**The lattice parameter a of crystals of space group P422 and the choice of a crystal**

Among 9 crystals of space group P422, one with a lattice parameter a of 5.5103 Å, within 0.0500 Å, is sought. Candidates are calculated one at a time with PET-OMat-S in UPET 0.3.1.

The mean atomic mass of each candidate is already known and is listed below.

| candidate | mean atomic mass (u) |
|---|---|
| HfTi2RuO8 | 41.94 |
| In8Co2AgAu | 111.77 |
| Nb8GaNi2Si | 79.87 |
| TaNbSe8 | 90.56 |
| HfWTe8 | 138.31 |
| Nb8Ni2SiSn | 83.95 |
| In8Ni2AgAu | 111.73 |
| ZrWSe8 | 90.68 |
| TaWTe8 | 138.56 |

In crystals of space group P422, as earlier results show, the lattice parameter a mostly rises with the mean atomic mass, being larger where the mean atomic mass is higher, and the choice follows this.

The calculation for In8Co2AgAu, taken first, yields 6.6857 Å.

Too high. Moving to a lower mean atomic mass, the next candidate is HfTi2RuO8 (41.94 u), which gives 4.9678 Å.

Since the result is too low, Nb8GaNi2Si is taken next, with its higher mean atomic mass of 79.87 u. It gives 6.2733 Å.

After three runs, the search closes without a match. The guiding rule and the data gathered point to a mean atomic mass between 41.94 u and 79.87 u, but none of the remaining candidates lies there. The nearest value obtained was that of HfTi2RuO8, at 4.9678 Å.